We search for the biaxial strain in the (0001) plane that brings the maximum zone-centre phonon frequency without LO shift of Al4C3 (R-3m) to 848.13 cm⁻¹ within 0.60 cm⁻¹, using PBE in VASP. The available runs cover -3, -1.5, 0, +1.5 and +3 % and no settings in between.

The first run, at +3 %, gives 851.34 cm⁻¹.

The search opens at the extreme end of the range, and the result there is too high. That leaves settings on one side only. We run +1.5 % next and obtain 847.98 cm⁻¹.

That meets the target of 848.13 cm⁻¹ within the tolerance, and the search stops.

An interpolation between runs puts the exact value of 848.13 cm⁻¹ near +1.57 %.